Finding the biaxial strain in the (001) plane that gives MnRu2Si (Heusler) a chosen volume per atom

We look for the biaxial strain in the (001) plane that brings the volume per atom of MnRu2Si (Heusler) to 12.85 Å³ within 0.03 Å³, calculating with PET-OMat-S in UPET 0.3.1. Calculations are available only at the following settings: -1.5, 0, +1.5 and +3 %.

The first run, at +3 %, gives 13.33 Å³.

So far the result is too high. It is known that stretching a crystal usually gives it more volume. The search therefore continues with +1.5 %, and the calculation returns 13.10 Å³.

Assuming a straight-line dependence through the last two runs, the target would be met at about -0.1 %. At 0 %, the nearest available setting, the result is 12.87 Å³.

The result lies close enough to the target of 12.85 Å³, and the search stops after three runs.